### Adjusting the share of Cu replaced by Pt to reach a set bulk modulus in Cu (fcc)

To establish the share of Cu replaced by Pt that gives Cu (fcc) a bulk modulus of 260 GPa (tolerance 6 GPa), a series of PBEsol calculations was performed with VASP. Runs are available at 0, 25, 50, 75 and 100 % and at no other settings.

The first calculation, at 100 %, gave 291 GPa. An extreme setting was used for the first run, and its value exceeded the target. The remaining candidates therefore all lay to one side of it. Moving to 50 % gave 226 GPa. From a linear estimate through the last two runs, the target should be reached at roughly 76 %. At 75 %, the closest accessible setting, the value was 261 GPa. With this value inside the tolerance, the search was concluded.